**Tuning the volume per atom of MoAs (I4_1md) through the biaxial strain in the (001) plane**

At which biaxial strain in the (001) plane does the volume per atom of MoAs (I4_1md) come to 15.841 Å³, within 0.010 Å³? This is determined here by calculations with PBEsol, carried out in VASP. Runs can be performed at -1, -0.5, 0, +0.5 and +1 %, and at no settings in between.

Starting from 0 %, the first result is 15.908 Å³. At this point the result is too high. It is known that stretching a crystal usually gives it more volume. This points the search toward -1 %, where the value is 15.771 Å³. A linear estimate from the last two results places the target near -0.49 %, so the next run is at -0.5 %, the closest available setting. It yields 15.839 Å³. Since this falls within the tolerance, the search is finished.